# Films that contain bromine screened by ionisation energy

Aim: to find which of 9 films that contain bromine has an ionisation energy of 6.60 eV, within 0.05 eV. The ionisation energy is calculated with HSE06 in Quantum ESPRESSO, one candidate at a time. Geometries were taken from a prior relaxation with PBEsol. For each candidate, the band gap is already available from previous calculations, as follows.

```
candidate,crystal structure,film,band gap (eV)
Li2BrCl(11-20),–,"8 Å, Cl at the surface",6.435
Ba2BrCl3(001),–,"9 Å, Br at the surface",6.196
CsBr(001),rock salt,14.4 Å,5.318
LiBr(10-10),wurtzite,10.7 Å,6.041
RbBr(001),rock salt,10.2 Å,5.331
LiAg2BrCl2(11-20),P3m1,5.8 Å,3.225
Li2IBr(11-20),–,"8 Å, I at the surface",5.679
Li2BrF(11-20),–,"8 Å, F at the surface",5.929
Sr4H7Br(001),–,"14 Å, Br at the surface",4.320
```

Earlier results for films that contain bromine show that those with a larger band gap mostly have a higher ionisation energy. This guides the choice of candidates.

CsBr(001) is calculated first, giving an ionisation energy of 6.40 eV. Too low. Moving to a larger band gap, the search takes Li2IBr(11-20), whose band gap is 5.679 eV, and obtains 7.64 eV. Estimate (straight line through the last two results): band gap about 5.376 eV. Nearest remaining: RbBr(001) (5.331 eV). Result: 6.59 eV. This crystal meets the target of 6.60 eV, which concludes the search after three runs.